To identify which of 10 crystals that contain bromine has a heat capacity at 300 K of 25.56 J/(K·mol of atoms), within 0.09 J/(K·mol of atoms), candidates are calculated singly with PET-OMAD-S in UPET.

The table lists the mean nearest-neighbour distance of the candidates, as obtained in earlier calculations.

```
candidate,mean nearest-neighbour distance (Å)
Ca2PBr (R-3m),2.8887
Na4Br3Cl (Pm-3m),2.9309
Sr2H2BrCl (P4mm),2.6712
LiAg3Br4 (Pm-3m),2.8232
Na2BrCl (P4/mmm),2.8905
PbBrF (P4/nmm),2.7495
SrBr2 (fluorite),3.1631
K2IBr (P4/mmm),3.3996
Sr3CaBr2N2 (Pm),2.6770
Na4BrCl3 (Pm-3m),2.8499
```

In earlier results for crystals that contain bromine, the heat capacity at 300 K is mostly higher when the mean nearest-neighbour distance is larger. This relation is used to select the next candidate.

Candidate 1 is Na4Br3Cl, and the result is 25.80 J/(K·mol of atoms). The result is too high. The next candidate, Na2BrCl, has a smaller mean nearest-neighbour distance (2.8905 Å) and gives 25.82 J/(K·mol of atoms). The result of Na2BrCl did not follow the working rule and moved away from the target. Other factors besides the mean nearest-neighbour distance are involved, and further candidates are calculated. Since the value exceeds the target, a crystal with a smaller mean nearest-neighbour distance is chosen next. This is Na4BrCl3, at 2.8499 Å, which gives 25.57 J/(K·mol of atoms). The search ends here, since this crystal meets the target within the tolerance.